**Finding the biaxial strain in the (0001) plane that gives CaMg14Nb (P-6m2) a wanted mean nearest-neighbour distance**

At which biaxial strain in the (0001) plane does the mean nearest-neighbour distance of CaMg14Nb (P-6m2) reach 3.053 Å, within 0.001 Å? This is answered with PBEsol calculations in the unnamed plane-wave code. Only the following settings can be run: -1.6, -0.8, 0, +0.8 and +1.6 %.

We start at +1.6 % and obtain 3.068 Å. Current value: too high. Because stretching a crystal usually moves its atoms apart, the search moves toward +0.8 %. Result: 3.065 Å.

Drawing a straight line through the last two points puts the target near -2.40 %. We run at -1.6 %, the closest setting, and get 3.047 Å. The linear estimate from the last two runs is about -0.80 %. The nearest setting that can be used is -0.8 %. It gives 3.053 Å. This is within the tolerance, so the search stops here.